This part asks at which biaxial strain in the (0001) plane the minimum direct gap of Li7NbO6 (R3) comes to 4.40 eV, with a tolerance of 0.01 eV. To answer this, calculations were run with r2SCAN in the unnamed code. A separate method, PBEsol, was used to relax the crystal structures before these calculations were made. It should be kept in mind that runs are possible only at -2, -1, 0, +1 and +2 %.

The value at 0 %, the first setting tried, is 4.52 eV. The result lies above the target, but with only one run it is not clear which way to move. A second run at +2 % gives 4.40 eV. This meets the target of 4.40 eV within the tolerance, and the search ends.